Finding the share of Ni replaced by Cu at which SrNi2As2 (I4/mmm) reaches a given density

The question is at which share of Ni replaced by Cu the density of SrNi2As2 (I4/mmm) reaches 6.308 g/cm³, within 0.010 g/cm³. I answered it with PBE calculations in VASP. Settings other than 0, 25, 50, 75 and 100 % cannot be run.

Starting at 0 % gives 6.435 g/cm³. With the first run at the limit of the range giving a value that was too high, every remaining setting lies on one side of it. Next in line was 25 %, which gave 6.418 g/cm³. The value moved toward the target but did not reach it. At 50 %, further along, it is 6.387 g/cm³. Still short of the target in the right direction. A run at 100 %, further on, gives 6.206 g/cm³. A straight line through the last two runs reaches the target at about 72 %. The nearest available setting is 75 %, which gives 6.303 g/cm³. That is within the tolerance of the target, so the search ends here.